**Search among crystals of space group P2 that contain sulfur for a target band gap**

The aim was to find, among 10 crystals of space group P2 that contain sulfur, one whose band gap is 0.7 eV to within 0.1 eV. I used r2SCAN in GPAW and calculated one candidate at a time. For each candidate, the formation energy is already known from earlier calculations. I collect these values in the following table.

| candidate | formation energy (eV/atom) |
|---|---|
| Zn6TeSe3S2 | -0.650 |
| ZrWSn2Se4S4 | -0.715 |
| AlCuMo2S8 | -0.511 |
| Mg3ZnBe2Cd2S8 | -1.220 |
| ZrSnTeS3 | -0.817 |
| Cd6TeSe3S2 | -0.636 |
| Zn2Cd2TeSe2S | -0.732 |
| ZnCd5SeS5 | -0.829 |
| Pb6TeSe3S2 | -0.626 |
| Hg6TeSe3S2 | -0.215 |

I relied on a trend seen in earlier results for crystals of space group P2 that contain sulfur: where the formation energy is higher, the band gap mostly falls.

1. The first candidate is Mg3ZnBe2Cd2S8, and its band gap comes out as 3.2 eV.
2. Since the result is too high, the next candidate has a higher formation energy. I chose AlCuMo2S8 (-0.511 eV/atom), which gives 0.0 eV.
3. A straight line through the last two results puts the target at a formation energy of about -0.666 eV/atom. Of the remaining candidates, Zn6TeSe3S2 comes closest (-0.650 eV/atom), and it gives 1.0 eV.
4. A straight line through the last two results puts the target at a formation energy of about -0.608 eV/atom. Of the remaining candidates, Pb6TeSe3S2 comes nearest, at -0.626 eV/atom. It gives 0.7 eV.

So this is the crystal that the search was meant to find, reached after four runs.